Locating the share of Ir replaced by Rh that yields a desired lattice parameter a for Co3Ir (P-6m2)

We determine the share of Ir replaced by Rh at which Co3Ir (P-6m2) attains a lattice parameter a of 2.612 Å to within 0.001 Å, using PBE in GPAW. Calculations are available only at 0, 33.3, 66.7 and 100 %.

Starting from 33.3 %, the calculation gives 2.609 Å.

The value is too low. To learn which way to move, a second run at 100 % is made, giving 2.597 Å.

The wrong direction was taken, so the next run lies on the other side, at 0 %. It gives 2.614 Å.

Between the neighbouring settings 0 % and 33.3 %, the results enclose the target of 2.612 Å without either falling inside the tolerance. The best available value is 2.614 Å, obtained with 0 %. Interpolating linearly, the target would be reached at about 13 %.